At which strain along [0001] under uniaxial stress does GaInS2 (P-6m2) have a band gap of 1.235 eV, within 0.020 eV? We answer this question with PBE+D3(BJ) calculations in VASP. For this question, the available settings are -3, -1.5, 0, +1.5 and +3 %, and we cannot compute any values in between.

We start at 0 % and obtain 1.048 eV. Because the result is too low and one run gives no direction, we add a run at -1.5 %, which yields 0.943 eV. From a linear estimate based on the last two runs, we expect the target near +2.7 %. We run at +3 %, the closest available setting, and obtain 1.234 eV. Since the value is within the tolerance, the search ends.